In this example we search 12 films with (010) faces for an ionisation energy of 5.08 eV, allowing 0.07 eV, and we calculate the ionisation energy of one candidate at a time with HSE06 in VASP 6.6.1. Before these calculations were made, the crystal structures had been relaxed with a different method, r2SCAN. Each candidate's band gap is already available from earlier calculations, and the table below sets these values out.

| candidate | crystal structure | film | band gap (eV) |
|---|---|---|---|
| Al4Sb2AsP(010) | Cm | 10.4 Å | 1.1 |
| Al3GaIn2As3P3(010) | Cm | 6.1 Å | 1.2 |
| PbTe(010) | NiAs type | 7.7 Å | 1.1 |
| LuScAlN3(010) | Imm2 | 9.0 Å | 1.8 |
| MgGeP2(010) | Pna2_1 | 16.3 Å | 2.1 |
| Na3In2CoO6(010) | C2/m | 14.1 Å | 2.9 |
| Sc5GaN6(010) | C2/m | 4.7 Å | 0.4 |
| MgSc2GeO6(010) | P2_1/c | 5.3 Å | 4.9 |
| ScAlN2(010) | Pna2_1 | 6.8 Å | 3.5 |
| Mg5ZnO6(010) | Cmmm | 6.3 Å | 3.8 |
| Si5Sn(010) | Imm2 | 11.9 Å, H-capped | 1.2 |
| Mg2TaN3(010) | C2/m | 9.2 Å | 1.5 |

Since earlier results for films with (010) faces mostly pair a larger band gap with a higher ionisation energy, we can use the band gap to steer the search among these candidates.

For the first candidate, Mg5ZnO6(010), the ionisation energy comes to 5.47 eV.

This is too high, so a crystal with a smaller band gap is chosen next: ScAlN2(010), with a band gap of 3.5 eV. It gives 5.29 eV.

If we draw a straight line through the last two results, the target falls at a band gap of roughly 3.1 eV. The closest remaining candidate is Na3In2CoO6(010), at 2.9 eV, which yields 5.63 eV.

Contrary to the rule of thumb, Na3In2CoO6(010) took us further from the target, which shows that the band gap does not decide everything. The search goes on. Since the result is too high, MgGeP2(010) comes next. Its band gap of 2.1 eV is smaller. The calculation gives 5.89 eV.

The rule of thumb fails for MgGeP2(010), whose result lies further from the target, and this reminds us that the band gap is not the only influence. We carry on with the search. As the last result is too high, we pick PbTe(010), whose band gap of 1.1 eV is smaller, and find 5.12 eV.

The result lies close enough to the target of 5.08 eV, and this crystal is therefore the one sought.